### Matching a required density among crystals of space group I4/mmm

A density of 7.9 g/cm³, within 0.3 g/cm³, is the target for a search among 12 crystals of space group I4/mmm. The calculations use PBE in VASP, one candidate after another. The mean atomic mass of the candidates, known in advance, is listed below.

```
candidate	mean atomic mass (u)
Al4In	44.55
Eu2CuO4	61.64
LuPb2	196.46
SrO2	39.87
CdCu2	79.83
BaTiSb2	107.18
CoNi2Sn6	98.73
Mn2NiPt	90.91
Mg3ZnO4	25.29
BaAu2Se2	137.84
La4Ni3O8	57.31
Eu2ZnSe3	101.04
```

Among crystals of space group I4/mmm, a higher mean atomic mass has mostly gone with a higher density in earlier results, and the search uses this as a guide. The search starts with Mn2NiPt, which gives 10.9 g/cm³. Since the value lies above the target, SrO2 is chosen next for its lower mean atomic mass of 39.87 u. It yields 4.6 g/cm³. A straight line through the two latest results gives about 66.61 u for the mean atomic mass. The nearest candidate left, Eu2CuO4 at 61.64 u, gives 7.7 g/cm³. The result lies within the tolerance, so this crystal is the one sought. The search took three runs.